Effect of biaxial strain in the (0001) plane on the mean nearest-neighbour distance of Sb (R-3m)

This search finds the biaxial strain in the (0001) plane that brings the mean nearest-neighbour distance of Sb (R-3m) to 2.948 Å, with a tolerance of 0.002 Å. All runs were done with PBEsol in the unnamed plane-wave code. Keep in mind that the calculations are available at -2, -1, 0, +1 and +2 % and at no other settings.

We start at 0 %. This gives 2.924 Å.
The current value is too low, and stretching a crystal usually moves its atoms apart. This points to +1 % as the next setting. The run gives 2.937 Å.
A straight line through the last two runs reaches the target at about +1.8 %. The nearest available setting is +2 %, which gives 2.949 Å.
This falls inside the tolerance, so no further runs are needed. In total the search took three runs.